The question was which of 15 crystals that contain iron would reach a net spin moment per atom of 1.299 μB, to within 0.050 μB. To answer it, the net spin moment per atom was calculated for one candidate after another with HSE06, using the unnamed code.

Before the search, the mean nearest-neighbour distance of each candidate was collected from earlier calculations:

| candidate | structure | mean nearest-neighbour distance (Å) |
|---|---|---|
| GaFe2Pt | F-43m | 2.600 |
| AlFeAu2O4 | R-3m | 2.002 |
| FePb | P6/mmm | 2.822 |
| FeNiPt2 | P4/mmm | 2.666 |
| Ba2Al3FeO8 | P3 | 1.912 |
| Fe2IrSn | F-43m | 2.677 |
| BaFeO3 | cubic perovskite | 2.133 |
| Fe2Ni4Pt3 | C2/m | 2.564 |
| FeSb | P6/mmm | 2.749 |
| AlFe | CsCl type | 2.457 |
| Fe7Ru | Fm-3m | 2.647 |
| SrYFe2O5 | P4/mmm | 2.105 |
| Mn2FeC6N6 | P-31m | 1.361 |
| InFe2Pb | Imm2 | 2.745 |
| Ba2Fe2H2Se2O | I4/mmm | 2.478 |

Among crystals that contain iron, a larger mean nearest-neighbour distance had mostly come with a larger net spin moment per atom in earlier results, so this trend was followed when picking candidates.

1. For the first candidate, GaFe2Pt, the net spin moment per atom was 1.478 μB.
2. Since the result was above the target, I moved to a smaller mean nearest-neighbour distance and took Ba2Fe2H2Se2O (2.478 Å). This gave 0.889 μB.
3. A straight line through the last two results put the target at a mean nearest-neighbour distance of about 2.563 Å. Of the remaining candidates, Fe2Ni4Pt3 came closest, with 2.564 Å, and it gave 1.288 μB.

This was the crystal that was being looked for, so the search ended.